Question: what pressure gives Li2Te (antifluorite) a minimum direct gap of 3.586 eV, within 0.030 eV? Runs at several settings with WC in FLEUR answer it. Before these calculations, the structures had been relaxed with PBEsol. The calculations are limited to 0, 2, 4 and 6 GPa, and no other settings are possible.

We start at 0 GPa and obtain 3.109 eV. Next run: 2 GPa, which gives 3.367 eV. It was chosen because the first run used a setting at one end of the range and gave too low a value, so all remaining candidates lie on one side. The linear estimate from the last two runs is about 3.7 GPa. The nearest setting that can be used is 4 GPa. It gives 3.587 eV. The result falls within the tolerance. No further runs are needed.